The target is a density of 2.04 g/cm³ for NaLiS2 (P6_3/mmc), with a tolerance of 0.01 g/cm³. The setting varied is biaxial strain in the (0001) plane, and each point is calculated with revTPSS in VASP. No settings other than -3, -1.5, 0, +1.5 and +3 % can be run.

At +3 %, the first calculation yields 1.90 g/cm³. Because stretching a crystal usually lowers its density, a value that is too low points to 0 % as the next setting. That run gives 1.99 g/cm³.

A straight line through the two latest results crosses the target at roughly -1.7 %. With -1.5 % as the nearest available setting, the run gives 2.04 g/cm³. With the result this close to 2.04 g/cm³, within the tolerance, no further runs are needed. The search took three runs.